Finding the biaxial strain in the (10-10) plane that gives GaP (R-3m) a chosen minimum direct gap

Which biaxial strain in the (10-10) plane gives GaP (R-3m) a minimum direct gap of 1.131 eV, within 0.010 eV? This is found by calculation, with LDA in SIESTA. Calculations are limited to -2.4, -1.6, -0.8 and 0 %.

A first run is made at 0 %. It gives 1.201 eV. −1.6 % comes next and gives 1.043 eV. The opening run, made at the end of the range, came out too high, which left only one direction to search.

The last two runs, joined by a straight line, point to about −0.71 %. The run is made at −0.8 %, the nearest setting, and gives 1.128 eV. The result is within the tolerance. The search is complete after three runs.

For reference, the runs above in the order they were made.

```
strain (%)	minimum direct gap (eV)
0	1.201
-1.6	1.043
-0.8	1.128
```